# Searching crystals that contain zirconium for a target minimum direct gap

Calculations with ABINIT at the LDA level are applied to 10 crystals that contain zirconium, one at a time, to find a crystal whose minimum direct gap is 2.4 eV within 0.1 eV.

The formation energy of each candidate is known from earlier calculations and is listed in the following table.

| candidate | structure | formation energy (eV/atom) |
|---|---|---|
| ZrHf2TiO8 | P-42m | -3.818 |
| ZrTiSn2O6 | P4mm | -2.665 |
| ZrO2 | P2_1/c | -3.849 |
| ZrTiSn2S2O4 | I4mm | -2.163 |
| ZrSi3O8 | P2/m | -3.160 |
| ZrTiGe2O6 | P4mm | -2.515 |
| SrCaZr2O6 | Imm2 | -3.665 |
| ZrO2 | rutile | -3.750 |
| ZrO2 | P4_2/nmc | -3.833 |
| Sr2ZrTiO6 | Fm-3m | -3.595 |

Earlier results for crystals that contain zirconium show that those with a higher formation energy mostly have a smaller minimum direct gap, and this trend guided the choice of candidates.

The first candidate is SrCaZr2O6, whose minimum direct gap comes out as 3.7 eV.

Because the last value is too high, ZrSi3O8 is chosen next for its higher formation energy of -3.160 eV/atom, yielding 1.2 eV.

A straight line through the last two results puts the target at a formation energy of about -3.402 eV/atom. Of the remaining candidates, Sr2ZrTiO6 comes nearest with -3.595 eV/atom, and it gives 2.5 eV.

As this result meets the target within the tolerance, this crystal is the one being looked for, and the search was complete after three runs.